This entry seeks the biaxial strain in the (010) plane at which ZnPdO2 (Pmna) has an in-plane stress of 3.3 GPa. A deviation of 0.3 GPa is accepted. The runs use PBE in VASP 6.6.1. Each run must use one of the settings -2, -1, +1 and +2 %.

A first calculation at −2 % yields −3.5 GPa. The result up to now is too low. The relevant fact is that more stretching needs more tensile stress. This points toward +1 %. At +1 % the value is 1.7 GPa. A straight line through the last two runs reaches the target at about +1.9 %. The nearest available setting is +2 %. It gives 3.3 GPa. The result matches the target of 3.3 GPa within the tolerance. The search stops after three runs.